Which of 11 crystals that contain hafnium has a shear modulus of 46 GPa, within 5 GPa? I calculated the shear modulus with PET-MAD-S 1.6 in UPET 0.3.1, one candidate at a time.

Values of the mean nearest-neighbour distance from earlier calculations are available for all candidates. They are listed here.

| candidate | mean nearest-neighbour distance (Å) |
|---|---|
| Hf3Mo3CN5 (P2/m) | 2.1555 |
| HfTiGe2 (Pmma) | 2.6815 |
| Zr4Hf4C3N5 (Cm) | 2.2765 |
| HfW2SnTe8 (C2/m) | 2.7900 |
| Zr3Hf3CN5 (P2/m) | 2.2654 |
| Zr2HfCN2 (Cmcm) | 2.2765 |
| ZrHf2Nb2N5 (I4mm) | 2.2271 |
| Hf3Si3N8 (R-3m) | 1.8826 |
| Zr3HfCN3 (R3m) | 2.2767 |
| Hf2WMoN4 (P-6m2) | 2.1818 |
| YHf2 (R-3m) | 3.1515 |

For crystals that contain hafnium, earlier results indicate that a larger mean nearest-neighbour distance mostly goes with a smaller value of shear modulus, and I chose the candidates with this in mind.

A first run for Hf2WMoN4 gives 163 GPa.

Too high, so I looked for a larger mean nearest-neighbour distance and took YHf2 (3.1515 Å). The result is 43 GPa.

I therefore take this crystal as the answer to the search, after two runs in total.